Share of As replaced by Sn as a handle on the lattice parameter a of Ga5InAs6 (Pm)

At which share of As replaced by Sn does the lattice parameter a of Ga5InAs6 (Pm) come to 7.035 Å, within 0.008 Å? Calculations with PBEsol in the unnamed plane-wave code answer this. The settings that can be run are 0, 4.17, 8.33 and 16.67 %, and nothing in between.

We start at 0 % and obtain 7.018 Å.

Since the starting setting was an extreme one and its result came out too low, the search can only move in one direction. Trying 8.33 % gives 7.091 Å.

Next comes 4.17 %, between 0 % and 8.33 %, whose results lie on either side of the target. It gives 7.056 Å.

In the end, neither 0 % nor 4.17 % gives a result within the tolerance, although 7.035 Å lies between their results and the two settings are neighbours. The closer one is 0 %, at 7.018 Å. A straight line through both results hits the target near 1.9 %.